Picking one of the crystals of space group R-3m by its density

The question was which of 13 crystals of space group R-3m had a density of 4.44 g/cm³, within 0.20 g/cm³. We calculated the density one candidate at a time, with SCAN in VASP 6.6.1. Each candidate came with a known mean atomic mass, shown below.

```
candidate  mean atomic mass (u)
NiRuSi4                      45
BiSb3                       144
ScInTe2                     104
Sc2TeSe                      74
NaNbN2                       36
InCuO2                       53
LiLaO2                       44
W4Mo                        166
LiAlO2                       16
ScAuO2                       68
InAgO2                       64
MgTiN2                       25
SiSn                         73
```

We relied on a trend seen in crystals of space group R-3m. Where the mean atomic mass was higher, the density was mostly higher too. The next candidate was picked on that basis.

The search began with NaNbN2, which gave 4.99 g/cm³. This was too high. We picked MgTiN2, with a lower mean atomic mass of 25 u. The result was 4.28 g/cm³. That result lay within the tolerance. This was the crystal looked for, found after two runs.